## Identification of a crystal with a target density among crystals that contain zirconium

The question to be answered is which of 10 crystals that contain zirconium has a density of 4.685 g/cm³, within 0.100 g/cm³. The density is calculated for one candidate at a time with TM in VASP. For all candidates, the mean atomic mass is known in advance. The values are as follows.

| candidate | structure | mean atomic mass (u) |
|---|---|---|
| Ba2ZrTiS6 | Fm-3m | 61 |
| ZrSi3O8 | Cmmm | 25 |
| ZrTaCo4Si4 | Cmmm | 62 |
| Sr2ZrTiO6 | P4/mmm | 41 |
| Ba2ZrPbO6 | Fm-3m | 67 |
| Ba2ScZrO6 | Fm-3m | 51 |
| MgZrAlIr | F-43m | 84 |
| MgZrN2 | R-3m | 36 |
| Zr4CN | Cmmm | 65 |
| ZrNbN2 | P4/mmm | 53 |

Earlier results for crystals that contain zirconium show a tendency for a higher mean atomic mass to go with a higher density, and this tendency guides the search.

A first calculation is made for MgZrAlIr, giving 8.490 g/cm³. As the result is too high, Sr2ZrTiO6 is taken next, its mean atomic mass of 41 u being lower. The calculation gives 5.143 g/cm³. A straight line through the last two results puts the target at a mean atomic mass of about 35 u. Of the remaining candidates, MgZrN2 comes nearest (36 u), and it gives 5.235 g/cm³. The result for MgZrN2 has moved away from the target, contrary to the rule of thumb, so the mean atomic mass is evidently not all that matters. The search is nevertheless continued. A value above the target calls for a crystal with a lower mean atomic mass. The choice falls on ZrSi3O8 (25 u), which yields 4.622 g/cm³. This crystal is therefore the one sought, and the search is ended.